Which of 8 crystals of space group I4mm has a formation energy of -3.082 eV/atom, within 0.040 eV/atom? To answer this, the formation energy of one candidate after another is calculated with LDA in ABINIT 10.8.3. Previous calculations supply the volume per atom of all candidates, as shown in the table below.

```
candidate    volume per atom (Å³)
BaHf2PbO6                    13.7
ZrTiPb2O6                    12.9
ZrTiPb2S2O4                  16.8
ZrTiGe2O6                    12.6
BaTi2PbO6                    12.1
ZrTiSn2S2O4                  16.3
ZrTiCd2S2O4                  15.3
Ca2ZrTiS2O4                  15.6
```

Earlier results for crystals of space group I4mm show that those with a larger volume per atom mostly have a higher formation energy. This trend guides the choice of the next candidate.

The search starts with ZrTiGe2O6. Its calculated formation energy is -2.515 eV/atom.

Since the last result is too high, BaTi2PbO6 is chosen next for its smaller volume per atom of 12.1 Å³. The calculation gives -3.082 eV/atom.

That value is close enough to the target of -3.082 eV/atom, so this crystal is the one sought.